Among 11 films with (10-10) faces, one with a surface energy of 2.9 J/m², within 0.1 J/m², is sought. The surface energy is calculated for one candidate after another with PET-MAD-S 1.6 in UPET.

Earlier calculations give the following values of the mean nearest-neighbour distance for the candidates.

| candidate | crystal structure | film | mean nearest-neighbour distance (Å) |
|---|---|---|---|
| ZnS(10-10) | wurtzite | 9.8 Å | 2.274 |
| ZrTa2C3(10-10) | P-3m1 | 5.6 Å | 2.023 |
| Al6As5P(10-10) | P31m | 6.0 Å | 2.409 |
| Ti2NbCN2(10-10) | P-3m1 | 7.9 Å | 2.025 |
| VMoN2(10-10) | P-3m1 | 4.8 Å | 2.006 |
| VBe2(10-10) | P6_3/mmc | 3.8 Å | 2.168 |
| ZrN(10-10) | NiAs type | 11.1 Å | 2.243 |
| Al3Pt2(10-10) | P-3m1 | 7.3 Å | 2.467 |
| Ag(10-10) | hcp | 9.9 Å | 2.856 |
| NbN(10-10) | NiAs type | 12.9 Å | 2.178 |
| Zr2CN(10-10) | R-3m | 5.7 Å | 2.097 |

For films with (10-10) faces, a larger mean nearest-neighbour distance has mostly been found together with a lower surface energy. The next candidate is chosen on this basis.

The search starts with ZrN(10-10), giving 2.3 J/m². Too low a value is obtained, so the search moves to a smaller mean nearest-neighbour distance. For Zr2CN(10-10), with 2.097 Å, the result is 3.3 J/m². From a linear estimate through the last two results, the target corresponds to a mean nearest-neighbour distance of about 2.155 Å. The closest remaining candidate is VBe2(10-10), with 2.168 Å, which yields 2.9 J/m². This crystal is therefore the one sought, and the search is ended.